Finding the thickness of a film with (111) faces at which Li2Te (antifluorite) reaches a target electron affinity

This section determines which thickness of a film with (111) faces brings the electron affinity of Li2Te (antifluorite) to 1.727 eV within 0.010 eV, using LDA in PySCF. Structural relaxation preceded these calculations and was performed with PBEsol. Calculations are available only at 3.7, 7.4, 11.2 and 14.9 Å.

The search starts at 7.4 Å, where the result is 1.814 eV. Since the result is too high and its dependence on the setting is not yet known, a second run follows at 3.7 Å. It yields 1.920 eV. Since the step took the result further from the target, the next run goes the opposite way, to 14.9 Å. The result is 1.729 eV. The result is close enough to 1.727 eV to lie within the tolerance, so the search stops here.